## Biaxial strain in the (001) plane required for a given effective hole mass of W2Mo2SeS7 (Pm)

Target: an effective hole mass of 0.828 mₑ for W2Mo2SeS7 (Pm), within 0.010 mₑ. Variable: biaxial strain in the (001) plane. Method: r2SCAN+D3(BJ) in VASP 6.6.1. The available settings are restricted to -2.4, -1.6, -0.8 and 0 %.

A first calculation at 0 % gives 0.729 mₑ. Because the starting setting lies at the edge of the range and its result is too low, the remaining settings all lie on one side. Of these, −1.6 % is run next and yields 0.807 mₑ.

A straight line through the last two runs reaches the target at about −2.03 %. The nearest available setting is −2.4 %, which gives 0.856 mₑ. The target of 0.828 mₑ lies between the results for −2.4 % and −1.6 %, two neighbouring settings, but neither result is within the tolerance. The search ends without a match. The closest result is 0.807 mₑ, from −1.6 %. A straight line between the two results reaches 0.828 mₑ at about −1.94 %.